The target is an in-plane stress of −13.29 GPa for TaW4 (C2/m), to within 1.00 GPa. Runs with EAM in LAMMPS at different values of the biaxial strain in the (001) plane are used to locate it. The calculations are restricted to the following settings: -2.4, -1.2, +1.2 and +2.4 %.

The first run, at +2.4 %, gives 11.50 GPa.

Because more stretching needs more tensile stress, a result that is too high tells us which side of the range to try next. We therefore choose +1.2 % and obtain 5.93 GPa.

Drawing a straight line through the two most recent points gives roughly −2.9 % for the target. The closest setting we can use is −2.4 %, and it yields −12.85 GPa.

The result is close enough to the target of −13.29 GPa, and the search stops after three runs.